# Finding a crystal with a chosen effective electron mass among crystals that contain cadmium

Among 12 crystals that contain cadmium, the aim is to find one whose effective electron mass is 2.16 mₑ, within 0.01 mₑ. Each candidate is calculated in turn with PBEsol using GPAW. Structural relaxation was done beforehand with r2SCAN, a different method from that of the calculations themselves. Earlier calculations give the minimum direct gap of each candidate, as listed below.

| candidate | structure | minimum direct gap (eV) |
|---|---|---|
| MgCd3Te2Se2 | P3m1 | 0.43 |
| Cd2SiSnP4 | I-4 | 1.09 |
| CdPbSe2 | P3m1 | 1.52 |
| Sc2Cd3SnO8 | Cm | 1.17 |
| BeCd2Se3 | P3m1 | 0.79 |
| MgCdW2O8 | P2 | 2.94 |
| ZnCd3Se4 | Pm | 0.55 |
| BeCd2SeS2 | P3m1 | 0.81 |
| Zn3CdSe3S | R3m | 1.03 |
| Cd2PbSe3 | P3m1 | 0.91 |
| CaMg2CdTe4 | Cm | 1.68 |
| Cd2GeSn2O8 | C2/m | 0.71 |

For crystals that contain cadmium, earlier results suggest that the effective electron mass is mostly larger where the minimum direct gap is larger. The choice of candidates follows this trend.

Starting with BeCd2Se3, the effective electron mass comes out at 0.10 mₑ. The result is below the target. The next candidate, MgCdW2O8, has a larger minimum direct gap of 2.94 eV and gives 2.16 mₑ. That matches the target of 2.16 mₑ, and the search stops with this crystal.